## Search for the share of Sr replaced by Mg at which SrO (rock salt) reaches a given mean nearest-neighbour distance

Goal: a mean nearest-neighbour distance of 2.59 Å for SrO (rock salt), within 0.02 Å, by varying the share of Sr replaced by Mg. All runs use PBE+D3(BJ) in VASP 6.6.1. Runs are possible only at 0, 25, 50 and 75 %.

Run 1 at 75 %: 2.28 Å.

The first run used an end of the available range and gave a value below the target. Only settings on one side remain, so 25 % is run next. It gives 2.50 Å.

Drawing a straight line through the last two runs puts the target at about 5 %. The run at 0 %, nearest to it, gives 2.58 Å.

The tolerance is met, which completes the search after three runs.

For reference, the runs described above are listed below in the order they were carried out.

```
share replaced (%)  mean nearest-neighbour distance (Å)
75                                                 2.28
25                                                 2.50
0                                                  2.58
```